Out of 15 crystals that contain magnesium, which one comes to a density of 2.9 g/cm³, within 0.2 g/cm³? We check the candidates one after another with PBE in VASP.

The mean atomic mass of every candidate is already known:

```
candidate           mean atomic mass (u)
Mg2CdSe3 (P1)                       66.3
MgW (rock salt)                    104.1
Mg2ZnO3 (P-6m2)                     27.0
MgCd2S3 (I-4m2)                     57.6
MgBe3 (R3m)                         12.8
MgBe2I6 (P1)                        89.3
Cs3Mg (Cu3Au type)                 105.8
Mg3Cd2Te3 (P-6m2)                   85.1
MgZn3Te4 (P-4m2)                    91.4
Mg2BeS3 (Cmc2_1)                    25.6
Mg2ZnTe3 (I4/mmm)                   82.8
MgHf2O (P6/mmm)                     99.3
MgZn5O6 (P3m1)                      37.3
Mg3TiN3 (P6_3/mmc)                  23.3
Mg5NiS6 (C2)                        31.0
```

For crystals that contain magnesium, earlier results show that mean atomic mass and density tend to rise together: a higher mean atomic mass mostly means a higher density. We use this to pick the next candidate.

First up is MgBe3, and its density is 1.4 g/cm³. The value lies below the target. A crystal with a higher mean atomic mass should help, so MgZn5O6 (37.3 u) is next, giving 5.0 g/cm³. On a straight line through the last two results, the target falls at a mean atomic mass of about 23.0 u. So we try Mg3TiN3, the closest one left at 23.3 u, and get 2.8 g/cm³. With this result, the search is over: this is the crystal we wanted, found after three runs.